Which of 11 crystals of space group P4/mmm has a maximum zone-centre phonon frequency without LO shift of 181.7 cm⁻¹, within 20.0 cm⁻¹? Maximum zone-centre phonon frequency without LO shift is calculated for one candidate at a time with r2SCAN in the unnamed code.

The following table lists the known mean atomic mass of each candidate.

```
candidate,mean atomic mass (u)
TiRu2Ge,81
TiCu,56
BaSrPCl,73
Y2Sc5GaN8,37
HfTiO4,48
K2TaNbO6,45
NiW,121
NbCu2Ir,103
Tl2ICl,143
YGa5Co,71
CuAu,130
```

The choice of the next candidate follows a trend seen in earlier results for crystals of space group P4/mmm: a higher mean atomic mass mostly comes with a lower maximum zone-centre phonon frequency without LO shift.

Candidate 1: NbCu2Ir, result 236.7 cm⁻¹. Too high. Next candidate with a higher mean atomic mass: NiW (121 u), result 223.6 cm⁻¹. Above target. A candidate with a higher mean atomic mass is taken: CuAu, mean atomic mass = 130 u, giving 191.4 cm⁻¹. This crystal is the one that was looked for.